Our target is an electron affinity of 3.6 eV, with a tolerance of 0.1 eV. The candidates are 8 films that contain arsenic. We compute their electron affinities one by one with r2SCAN+D3(BJ)-ATM in the unnamed code. The geometries used here come from an earlier relaxation with PBE.

The table lists the band gap of each candidate. These values come from earlier calculations.

| candidate | crystal structure | film | band gap (eV) |
|---|---|---|---|
| Al5GaAs6(10-10) | P31m | 12.1 Å | 1.67 |
| InAs(110) | – | 13 Å, As at the surface | 0.78 |
| Ga3As2P(100) | Imm2 | 4.0 Å | 1.98 |
| In3As2P(110) | – | 13 Å, P at the surface | 0.77 |
| Al2Ga3AsP4(11-20) | R3m | 7.9 Å | 1.57 |
| Ga5As4P(11-20) | R3m | 6.0 Å | 0.60 |
| In3SbAs2(110) | – | 13 Å, Sb at the surface | 0.55 |
| AlInAs2(11-20) | R3m | 8.4 Å | 1.55 |

For films that contain arsenic, earlier results link the band gap to the electron affinity. A larger band gap mostly comes with a smaller electron affinity. The search follows this trend. Step 1: calculate In3SbAs2(110). The result is 4.2 eV. Too high. Next comes AlInAs2(11-20), with a larger band gap of 1.55 eV. It yields 3.9 eV. That value is too high. A larger band gap should help, so we try Ga3As2P(100) (1.98 eV). The result is 3.6 eV. The result agrees with the target 3.6 eV within the tolerance. The search ends with this crystal after three runs.